For NaSbO3 (R-3), the aim is a minimum direct gap of 4.337 eV within 0.040 eV, reached by varying the biaxial strain in the (0001) plane. The runs use HSE06@PBE in GPAW 26.7.0. The geometries used here come from an earlier relaxation with PBE. Calculations are available only at the settings -1.2, 0, +1.2 and +2.4 %.

The opening run is made at +1.2 % and gives 4.258 eV.

To learn which way to move from a value below the target, a second calculation is carried out at +2.4 %. It gives 3.995 eV.

Reversing the direction of the last step, the next run at 0 % gives 4.451 eV.

Between the neighbouring settings 0 % and +1.2 % the result passes the target of 4.337 eV, yet neither value is within the tolerance. The best available approximation is +1.2 %, which gives 4.258 eV. Linear interpolation places the target at roughly +0.7 %.